Question: which of 9 crystals of three elements has a transverse speed of sound of 1.69 km/s, within 0.10 km/s? Method: MACE-MPA-0 in MACE, one candidate per run.

For each candidate, the volume per atom is known from earlier calculations. The values follow.

| candidate | structure | volume per atom (Å³) |
|---|---|---|
| ErAlAu | half-Heusler | 23.810 |
| SrCaO2 | Pnma | 16.267 |
| Ce3ZrO8 | Pm-3m | 13.012 |
| HfCrC2 | P4/mmm | 10.644 |
| ZnRuAs2 | R3m | 22.000 |
| Al3CoCu | P3m1 | 14.106 |
| GdAuSn | half-Heusler | 26.057 |
| MgAgP | Pnma | 17.737 |
| HfTa4C5 | Immm | 11.380 |

Earlier data on crystals of three elements link the volume per atom to the transverse speed of sound. A larger volume per atom there mostly means a lower transverse speed of sound. This directs the search.

First candidate: Ce3ZrO8, with a transverse speed of sound of 3.08 km/s. This is too high. A crystal with a larger volume per atom is next: ZnRuAs2, with 22.000 Å³. It gives 1.10 km/s. Linear estimate from the last two results: volume per atom of about 19.322 Å³. Nearest remaining candidate: MgAgP, at 17.737 Å³. Result: 1.88 km/s. This search ends with no crystal found. It used three runs. The wanted volume per atom is expected between 17.737 Å³ and 22.000 Å³, based on the results and the search rule. The candidates not yet computed all fall outside that range. The best result is 1.88 km/s, obtained for MgAgP.